For ScNbO4 (P-4m2), which pressure gives a lattice parameter a of 3.430 Å, within 0.004 Å? I find out by running PBEsol calculations in SIESTA 5.4.2. You can choose among 0, 5, 10, 15 and 20 GPa, since these are the settings at which runs can be done.

My first run, at 0 GPa, gives 3.488 Å. The current result is too high. I use the fact that pressure usually shortens the lattice parameters to choose the side, and run 10 GPa. The result is 3.446 Å. A straight line through the last two runs reaches the target at about 13.8 GPa. The nearest setting available is 15 GPa, and it gives 3.428 Å. This meets the target of 3.430 Å within the tolerance, and the search stops.